Crystals that contain molybdenum screened for a given formation energy

The task was to find which of 10 crystals that contain molybdenum had a formation energy of −0.2182 eV/atom, within 0.0200 eV/atom. The formation energy was calculated with r2SCAN in the unnamed code for one candidate at a time. Before the search began, we collected the volume per atom of each candidate from earlier calculations, as shown in the table.

```
candidate  structure  volume per atom (Å³)
Ru3MoSi2      P4/mmm                 13.05
Ti2Mo3          R-3m                 15.72
Ta2WMoN4        Amm2                 10.45
Ti3Ni2Mo      P4/mmm                 14.17
ZrW2MoN2        Amm2                 13.20
Fe3Mo3Sn2      P-6m2                 15.94
HfTaMoC3        P3m1                 11.25
TiTaAl5Mo     P4/mmm                 15.71
PtMo3          Pm-3n                 15.48
CuIrMo2         Pmm2                 14.21
```

For crystals that contain molybdenum, earlier results had shown that the volume per atom and the formation energy mostly rose together, with a larger volume per atom giving a higher formation energy. We relied on this when choosing.

The calculation for the first candidate, ZrW2MoN2, gave −0.4247 eV/atom. Because the last result was too low, CuIrMo2, with a larger volume per atom of 14.21 Å³, was calculated next and gave −0.0539 eV/atom. A straight line through the last two results put the target at a volume per atom of about 13.76 Å³. Of the candidates left, Ti3Ni2Mo came nearest, at 14.17 Å³, and it gave −0.2847 eV/atom. At this point the search was ended. The results gathered over three runs and the rule behind the search indicated a volume per atom between 14.17 Å³ and 14.21 Å³ for the wanted crystal, but no candidate that had not yet been tried lay there. The closest value recorded was −0.2847 eV/atom, found for Ti3Ni2Mo.